### Searching crystals of space group Pmma for a target density of states near the Fermi level

Which of the 12 crystals of space group Pmma has a density of states near the Fermi level of 0.745 states/eV per atom, within 0.030 states/eV per atom? To answer this, candidates were calculated one after another with r2SCAN in VASP 6.6.1. For each candidate the mean atomic mass is already available, and the values are listed below.

```json
[
  {"candidate": "Pd2SiGe", "mean atomic mass (u)": 78.39},
  {"candidate": "CoNiSn2", "mean atomic mass (u)": 88.76},
  {"candidate": "NbCd", "mean atomic mass (u)": 102.66},
  {"candidate": "Si3Sn", "mean atomic mass (u)": 50.74},
  {"candidate": "ZrPtSi2", "mean atomic mass (u)": 85.62},
  {"candidate": "ZrWN2", "mean atomic mass (u)": 75.77},
  {"candidate": "MgCd", "mean atomic mass (u)": 68.36},
  {"candidate": "TiIr", "mean atomic mass (u)": 120.04},
  {"candidate": "TiPtSi2", "mean atomic mass (u)": 74.78},
  {"candidate": "TiPt", "mean atomic mass (u)": 121.47},
  {"candidate": "Te", "mean atomic mass (u)": 127.60},
  {"candidate": "RuMo", "mean atomic mass (u)": 98.51}
]
```

Earlier data for crystals of space group Pmma suggest that the mean atomic mass and the density of states near the Fermi level vary together: where the mean atomic mass is higher, the density of states near the Fermi level is mostly higher as well. The choice of candidates followed this pattern. We began with ZrPtSi2, for which the density of states near the Fermi level was calculated to be 0.474 states/eV per atom. The result lies below the target. The next candidate, NbCd, has a higher mean atomic mass (102.66 u) and gave 0.725 states/eV per atom. NbCd, at 0.725 states/eV per atom, fulfils the criterion, and the search concluded after two runs.